The volume per atom of CoIr (R-3m) is to be brought to 12.175 Å³, within 0.020 Å³, by adjusting the biaxial strain in the (11-20) plane. All runs use PBEsol in VASP. The admissible settings are limited to -2.4, -1.6, -0.8 and 0 %.

A first calculation is made at 0 %, with the result 12.442 Å³. At this stage the result is too high. It is known that stretching a crystal usually gives it more volume. The search therefore moves to -0.8 %, where the value is 12.301 Å³. The straight line through the previous two results meets the target at about -1.51 %. Taking the nearest available setting, -1.6 %, the value obtained is 12.163 Å³. The target is thereby reached within the tolerance, which ends the search after a total of three runs.

The table below lists all runs described above, in the order in which they were carried out.

| strain (%) | volume per atom (Å³) |
|---|---|
| 0 | 12.442 |
| -0.8 | 12.301 |
| -1.6 | 12.163 |